In this example we ask which of 10 gallium-doped crystals that contain oxygen has a substitution energy of 5.3 eV, within 0.3 eV. The substitution energy is calculated for one candidate at a time, using PET-OMat-S in UPET.

Earlier calculations have already given the change in volume per atom of every candidate. These values are collected in the following table.

\begin{tabular}{lrrr}
\hline
candidate & crystal structure & defect & change in volume (\%) \\
\hline
CaPtB2O6 & R-3 & Ga-doped, cell of 40 atoms & -0.494 \\
SiO2 & R32 & Ga-doped, cell of 27 atoms & 3.733 \\
Sr2TaAlO6 & Fm-3m & Ga-doped, cell of 40 atoms & 1.208 \\
SnSiO4 & P-42\_1m & Ga-doped, cell of 24 atoms & -2.328 \\
AlInO3 & R3c & Ga-doped, cell of 40 atoms & 1.196 \\
La3SnO3 & C2/m & Ga-doped, cell of 28 atoms & -0.715 \\
MgZn2O3 & P3m1 & Ga-doped, cell of 36 atoms & 0.505 \\
MgZnCd2O4 & P3m1 & Ga-doped, cell of 32 atoms & -1.919 \\
HfTiO4 & I-4m2 & Ga-doped, −1.6\% biaxial strain in the (001) plane, cell of 30 atoms & 0.274 \\
Zn2SiO4 & I-42d & Ga-doped, cell of 28 atoms & 2.500 \\
\hline
\end{tabular}

It helps to know a trend seen in earlier results for gallium-doped crystals that contain oxygen: a larger change in volume per atom usually comes with a higher substitution energy. We rely on this trend when picking candidates. A first calculation is made for Ga-doped MgZn2O3. The result is -0.1 eV. This is too low, so we next choose a crystal with a larger change in volume per atom: Ga-doped SiO2, whose change in volume per atom is 3.733 %. It gives 5.2 eV. This crystal meets the target within the tolerance, which concludes the search.